Calculations at the HSE06+BSE level with VASP 6.6.1 were used to find the pressure for which the exciton binding energy of H4SeCN2 (Pmc2_1) equals 0.95 eV to within 0.03 eV. The structures used here were obtained from a preceding relaxation with HSE06+D3. The available settings are restricted to 0, 1, 2 and 3 GPa.

A value of 1.25 eV resulted from the initial run at 0 GPa.

The first run sat at the edge of the available settings and exceeded the target. The search therefore moved inward to 2 GPa, where the result was 0.80 eV.

Linear estimation from the last two runs gives approximately 1.3 GPa. The calculation was therefore performed at 1 GPa, the nearest setting available, and gave 0.97 eV.

Agreement within the tolerance was thereby reached after three runs, and the search was ended.

A complete list of the runs, given in the order of execution, is provided in the table below.

| pressure (GPa) | binding energy of the lowest direct exciton (eV) |
|---|---|
| 0 | 1.25 |
| 2 | 0.80 |
| 1 | 0.97 |